Controlling the volume per atom of Zr2HfTiSe8 (R3m) by pressure

The question is at which pressure the volume per atom of Zr2HfTiSe8 (R3m) reaches 19.3 Å³, within 0.1 Å³. Calculations with PBEsol in VASP answer it. Calculations are available only at 0, 2, 4 and 6 GPa, so the answer must be chosen from these settings.

Starting at 0 GPa gives 20.6 Å³.

Because pressure lowers the volume per atom, a value that is too high calls for a move to 2 GPa. That setting gives 20.2 Å³.

A linear estimate places the target at about 6.5 GPa. At 6 GPa, the nearest available setting, the result is 19.4 Å³.

This agrees with the target of 19.3 Å³ within the tolerance, so the search ends after three runs.